Using GPAW with PBE+SOC, candidates among 11 crystals of three elements are calculated one by one until one has a minimum direct gap of 1.0 eV, within 0.1 eV. Relaxation of the structures was done separately, with PBEsol, before the runs listed here. Already available for all candidates is the mean atomic mass:

```
candidate,structure,mean atomic mass (u)
AlGa2P3,P3m1,43.23
Ga2AsP,R3m,61.34
Ga3AsP2,Imm2,57.67
AlIn2P3,I-4m2,58.26
InAlSb2,R3m,96.33
Sc2AlN3,P-3m1,26.49
Zr2SN2,P6_3/mmc,48.50
ScNbO4,P-4m2,33.64
BaTiO3,P4mm,46.64
Cs2PtI6,Fm-3m,135.81
Ga3As2P,P6_3mc,65.00
```

Guide for the choice: in earlier results for crystals of three elements, a higher mean atomic mass mostly comes with a smaller minimum direct gap.

1. The first calculation, for Ga3As2P, gives 0.7 eV.
2. The result is below target. Next comes Zr2SN2, whose mean atomic mass is lower at 48.50 u, and it gives 1.6 eV.
3. By a straight-line estimate the target lies at a mean atomic mass of about 59.50 u. Next is AlIn2P3 (58.26 u), the closest left: 1.3 eV.
4. Drawing a straight line through the two latest points gives a mean atomic mass of roughly 68.02 u. Ga2AsP, with 61.34 u, is nearest and yields 1.0 eV.

Ga2AsP meets the target with 1.0 eV, after four runs.